# Screening crystals that contain silicon by longitudinal speed of sound

The task is to find which of 15 crystals that contain silicon has a longitudinal speed of sound of 5.455 km/s, to within 0.100 km/s. Calculations with PET-OMat-S in UPET 0.3.1 give the longitudinal speed of sound of one candidate at a time.

The following table gives the known mean atomic mass of all candidates.

```
candidate    structure  mean atomic mass (u)
SiGeSn2           P3m1                  84.5
Li18Si3Sn5        P3m1                  30.9
MnPtSiGe          P2_1                  87.7
Ni2Pd2Si3Ge         Pm                  60.9
HfWSi2Ge2           C2                  94.0
HfNbSiC            R3m                  77.9
RuMoSiGe          Pmm2                  74.4
ZrNb3Si4            Pm                  60.3
Ti2Ni2SiGe      P2_1/m                  52.3
Si5Sn             P3m1                  43.2
Co2Pt2SiGe          Pm                 101.5
Ti2PdIrSi4          Pm                  63.3
Si4SnC5           P3m1                  29.1
Mn5Si2            R-3m                  47.3
Si6Ge3Sn2C          Cm                  53.0
```

Earlier results indicate that, within crystals that contain silicon, the longitudinal speed of sound is mostly lower where the mean atomic mass is higher. This trend guides the selection.

The first candidate is Co2Pt2SiGe, and its longitudinal speed of sound is 4.425 km/s.

Too low, so we pick a crystal with a lower mean atomic mass. The choice is SiGeSn2, at 84.5 u, which gives 4.312 km/s.

For SiGeSn2, the value moves the wrong way despite its mean atomic mass, which shows the limits of the rule of thumb. The search continues. To raise the result, the next candidate is Ni2Pd2Si3Ge, whose mean atomic mass of 60.9 u is lower. It gives 5.420 km/s.

With this result, the search has found the crystal it looks for.